# Finding the biaxial strain in the (0001) plane that gives Si2Ge2SnC (P3m1) a chosen volume per atom

The volume per atom of Si2Ge2SnC (P3m1) is to be brought to 18.6 Å³, within 0.1 Å³, by choosing the biaxial strain in the (0001) plane. PET-MAD-S 1.6+D3(BJ) calculations in UPET 0.3.1 are used. The possible settings are -2, -1, 0, +1 and +2 %. Values between them were not calculated.

A first calculation at 0 % yields 19.2 Å³.

So far the value was too high. The search moved to −2 % because stretching a crystal usually gives it more volume. This run gave 18.6 Å³.

This is close enough to the target. The search took two runs in all.